### Selecting a crystal by its band gap from among crystals of space group C2/c that contain oxygen

We search 14 crystals of space group C2/c that contain oxygen for one whose band gap equals 3.723 eV within 0.200 eV. Each candidate requires a calculation with r2SCAN, carried out in GPAW 26.7.0. The formation energy of each candidate is known from earlier calculations and is listed in the following table.

| candidate | formation energy (eV/atom) |
|---|---|
| MgTi2ZnO6 | -2.8278 |
| LaNbO4 | -3.4528 |
| TiGe2O6 | -2.2416 |
| SiGe2SnO8 | -2.0208 |
| Mn2CrO4 | -2.1541 |
| Al2Ge2O7 | -2.4424 |
| Zr2HfO | -1.5136 |
| LuYSi2O7 | -3.4539 |
| LuTaO4 | -3.5153 |
| Ta2O5 | -3.0809 |
| LuScTi2O7 | -3.5596 |
| Ge2SnO6 | -1.7421 |
| MgSiO3 | -3.0085 |
| ScTaO4 | -3.4293 |

The choice is guided by earlier results for crystals of space group C2/c that contain oxygen, which show that those with a higher formation energy mostly have a smaller band gap. Starting with LaNbO4, the band gap is found to be 4.272 eV. This is too high, so a crystal with a higher formation energy is chosen next: Ta2O5, with a formation energy of -3.0809 eV/atom. It gives 3.618 eV. This agrees with the target of 3.723 eV within the tolerance, which identifies the crystal sought after two runs.